# Searching crystals that contain aluminium for a target formation energy

We search 10 crystals that contain aluminium for a formation energy of −0.7012 eV/atom, with a tolerance of 0.1000 eV/atom. Candidates are calculated one by one using SevenNet-0+D3(BJ) in SevenNet 0.13.0.

The following table gives the mean nearest-neighbour distance of the candidates, taken from earlier calculations.

```
candidate           structure  mean nearest-neighbour distance (Å)
AlGa2N3                  P3m1                                 1.92
BaAl2O4                P6_322                                 1.92
AlGa3In2Sb6              P3m1                                 2.69
Al2BP3                     Pm                                 2.14
Al2InN3                  Immm                                 2.03
YAlO3        cubic perovskite                                 2.00
YScAl2O6               P2_1/c                                 1.84
ScAl2Cu3O6               C2/m                                 1.89
LaLuAl2O6                Pmma                                 1.97
ScAl2GaN4               P-42m                                 1.94
```

Within crystals that contain aluminium, earlier results show that the formation energy is mostly higher when the mean nearest-neighbour distance is larger. Candidates are chosen with this in mind. For ScAl2Cu3O6, the first candidate, the calculation gives −2.1994 eV/atom. The result falls short of the target. We pick a crystal with a larger mean nearest-neighbour distance, Al2BP3 at 2.14 Å, and obtain −0.3407 eV/atom. The last two results, joined by a straight line, point to a mean nearest-neighbour distance near 2.09 Å. Running Al2InN3, whose mean nearest-neighbour distance of 2.03 Å is the nearest among those left, gives −0.7341 eV/atom. This is the crystal the search was looking for.